This experiment determines, with PBEsol in CP2K, the share of P replaced by As at which CaAgP (P-62m) has a mean nearest-neighbour distance within 0.004 Å of 2.733 Å. Only the settings 0, 33.3, 66.7 and 100 % are available for the calculations.

An initial run at 66.7 % returns 2.773 Å. The value exceeds the target, and one run does not show which way to go, so 100 % is tried next. It gives 2.816 Å. On a linear estimate the target lies at about 36 %. Of the settings available, 33.3 % is nearest. It gives 2.756 Å. Estimate (straight line through the last two runs): about 8 %. Next run at 0 %, nearest available. Result: 2.735 Å. This meets the target of 2.733 Å within the tolerance, and the search stops here.